Which of 11 crystals of space group Cmcm reaches a band gap of 3.18 eV? A deviation of up to 0.10 eV is accepted. The candidates are calculated one after the other, using r2SCAN+rVV10 in VASP. The crystal structures had been relaxed with PBE before these calculations. Known mean atomic masses of the candidates:

| candidate | mean atomic mass (u) |
|---|---|
| MgTi2O5 | 25.00 |
| WSiGe | 94.85 |
| FeBi | 132.41 |
| TaNbSe5 | 95.53 |
| TaAsO4 | 53.31 |
| LuRe2SiC | 117.50 |
| CoB | 34.87 |
| VAsO4 | 31.64 |
| NbAsO4 | 38.64 |
| SrCuBiS3 | 76.05 |
| Cd2SnF6 | 50.84 |

Guide for the search: earlier results for crystals of space group Cmcm. In these, the band gap is mostly smaller where the mean atomic mass is higher.

The first candidate is FeBi. Its band gap comes out as 0.00 eV. Since the value is too low, VAsO4 follows. Its mean atomic mass of 31.64 u is lower. The calculation gives 0.69 eV. The result falls short. The search moves to a lower mean atomic mass. The candidate is MgTi2O5, at 25.00 u. The result is 3.23 eV. The tolerance is met. This crystal is the result of the search.